Among 10 crystals that contain sulfur, one with a minimum direct gap of 2.3 eV within 0.1 eV is sought. The calculations use LDA in Quantum ESPRESSO 7.5, one candidate at a time. These results rest on structures relaxed earlier with r2SCAN. The mean atomic mass is already known for each candidate and is listed below.

| candidate | structure | mean atomic mass (u) |
|---|---|---|
| Mg2TeS | I-42d | 52.1 |
| Zn2SeS | I-42d | 60.4 |
| KIrS2 | P-3m1 | 73.9 |
| Hg2Pb4SeS5 | P3m1 | 122.4 |
| Zn2Pb2Se3S | Pm | 101.8 |
| Be3CdSeS3 | Amm2 | 39.3 |
| Pb5Te2SeS2 | I4mm | 143.4 |
| K2S | antifluorite | 36.8 |
| CsPt2S3 | R-3m | 103.2 |
| MgZn2Se2S | Imm2 | 57.5 |

Guiding the choice is a rule from earlier results for crystals that contain sulfur: as mean atomic mass rises, minimum direct gap mostly falls.

For the first candidate, Pb5Te2SeS2, the minimum direct gap comes out at 0.6 eV. Since the result is too low, MgZn2Se2S is chosen next for its lower mean atomic mass of 57.5 u, and it gives 1.5 eV. Too low. Next is K2S, whose mean atomic mass of 36.8 u is lower, with a result of 2.3 eV. This crystal is the one that was looked for, and the search ends here.